### SiSnC2 (P-4m2): the biaxial strain in the (110) plane needed for a wanted density

The aim is to find the biaxial strain in the (110) plane at which SiSnC2 (P-4m2) has a density of 5.445 g/cm³, to within 0.020 g/cm³. I use MACE-MPA-0 in MACE 0.3.16. Runs are available at -3, -1.5, 0, +1.5 and +3 % and at no other settings.

My first run is at 0 %. It gives 5.336 g/cm³. Result so far: too low. It is known that stretching a crystal usually lowers its density, which points to -3 %. That run gives 5.500 g/cm³. Drawing a straight line through the last two results puts the target near -2.0 %. At -1.5 %, the nearest setting, I obtain 5.415 g/cm³. The search ends without a match. Results for -3 % and -1.5 %, adjacent settings, fall on either side of 5.445 g/cm³, and both are outside the tolerance. -1.5 % comes closest at 5.415 g/cm³. Interpolating linearly between them, I estimate the target setting at about -2.0 %.